The task was to find, by calculation with SevenNet-l3i5 in SevenNet, the share of S replaced by Se at which Zn7HgS8 (Pm) has a formation energy of −0.636 eV/atom within 0.001 eV/atom. I should say that runs are possible at 0, 12.5, 50, 87.5 and 100 % and at nothing in between.

Starting at 100 %, the result was −0.633 eV/atom.

The first run was at one end of the available settings, and its result came out too high. That leaves only the settings on one side, so the next run used 87.5 %, which gives −0.640 eV/atom. 87.5 % and 100 % are neighbouring settings, and the target of −0.636 eV/atom lies between their results, but neither comes within the tolerance. The closer of the two is 100 %, at −0.633 eV/atom. A straight line between the two results would reach −0.636 eV/atom at about 95 %.